Candidates are calculated one after another until one has a density of states at the Fermi level of 0.381 states/eV per atom, within 0.020 states/eV per atom. The pool holds 12 crystals of space group Imm2. The method is PBEsol in the unnamed code. Each candidate has a mean nearest-neighbour distance from earlier calculations. These values are collected in the table.

```
candidate,mean nearest-neighbour distance (Å)
Nb2SeC,2.359
EuZn2AlPt,2.637
VNiCu,2.484
TiNb3N4,2.181
VCoCu,2.475
Nb3VN4,2.148
Nb2TeC,2.418
HfNb3N4,2.210
VZnNi,2.496
Nb2CS,2.325
Nb3CrN4,2.139
VNiAu,2.572
```

For crystals of space group Imm2, the mean nearest-neighbour distance and the density of states at the Fermi level tend to rise together. A larger mean nearest-neighbour distance usually means a higher density of states at the Fermi level. The search uses this pattern.

The search starts with VZnNi. The result is 0.834 states/eV per atom. The value is too high. The search moves to a smaller mean nearest-neighbour distance. For TiNb3N4, with 2.181 Å, the result is 0.453 states/eV per atom. This is above the target. The next candidate should have a smaller mean nearest-neighbour distance. The choice is Nb3CrN4 (2.139 Å), which gives 0.373 states/eV per atom. This is the crystal sought. The search stops after three runs.